## Finding the biaxial strain in the (001) plane that gives Si5GeN8 (Pm) the wanted band gap

We look for the biaxial strain in the (001) plane at which Si5GeN8 (Pm) has a band gap of 4.06 eV, within 0.01 eV, and run PBE calculations in Quantum ESPRESSO to find it. The workflow accepts only -2.4, -1.6, -0.8 and 0 % as settings, so the answer has to come from this list.

The first run, at -2.4 %, gives 4.12 eV.

We begin at the edge of the range and get a value that is too high. This leaves one direction open, so we continue with -0.8 % and obtain 4.03 eV.

The linear estimate from the last two runs points to about -1.33 %, so we run the nearest setting, -1.6 %, and get 4.10 eV.

Between -1.6 % and -0.8 % there is no further setting to try, and neither result falls within the tolerance of the target. The best we have is -0.8 %, which gives 4.03 eV. Interpolating linearly, 4.06 eV would lie at about -1.14 %.